## Matching a set electron affinity among films that contain arsenic

Target: an electron affinity of 4.5 eV, within 0.1 eV, among 13 films that contain arsenic. Calculations run one candidate at a time, with PBEsol in GPAW. From earlier calculations, band gap for each candidate is as follows.

| candidate | crystal structure | film | band gap (eV) |
|---|---|---|---|
| AlGa4As5(010) | Cm | 8.1 Å | 0.96 |
| In3AsN2(100) | Imm2 | 3.7 Å | 1.42 |
| Al4As3P(010) | Cm | 9.9 Å | 1.54 |
| Li2AlAuAs2(11-20) | R3m | 4.3 Å | 1.77 |
| AlAs(10-10) | wurtzite | 6.9 Å | 1.52 |
| Al2InAs3(100) | I-4m2 | 8.2 Å | 0.97 |
| ScAlIn2As4(11-20) | P3m1 | 8.4 Å | 1.21 |
| GaInAs2(11-20) | R3m | 4.2 Å | 1.56 |
| ZnSiSbAs(11-20) | – | 8 Å, As at the surface | 0.29 |
| Li2AlCuAs2(11-20) | R3m | 8.3 Å | 0.47 |
| AlGa2BAs4(11-20) | P3m1 | 7.7 Å | 1.11 |
| Ga3InSbAs3(010) | Cm | 4.2 Å | 1.44 |
| Al3In2AsP4(100) | Imm2 | 4.0 Å | 2.00 |

In films that contain arsenic, band gap is a useful guide, since earlier results mostly pair a larger band gap with a smaller electron affinity.

A first calculation for Al3In2AsP4(100) gives 3.8 eV. Since the value is too low, ScAlIn2As4(11-20) is tried next for its smaller band gap of 1.21 eV. It gives 4.0 eV. To raise the result, the next crystal has a smaller band gap: AlGa4As5(010), at 0.96 eV. Its calculation gives 4.1 eV. That is below the target, so the next candidate should have a smaller band gap: Li2AlCuAs2(11-20), whose band gap is 0.47 eV. It gives 3.4 eV. The result for Li2AlCuAs2(11-20) moved away from the target, against the rule of thumb, so the band gap is not all that counts. The search goes on. To raise the result, the next crystal has a smaller band gap: ZnSiSbAs(11-20), at 0.29 eV. Its calculation gives 4.6 eV. Found after five runs: this crystal is within the tolerance of the target value.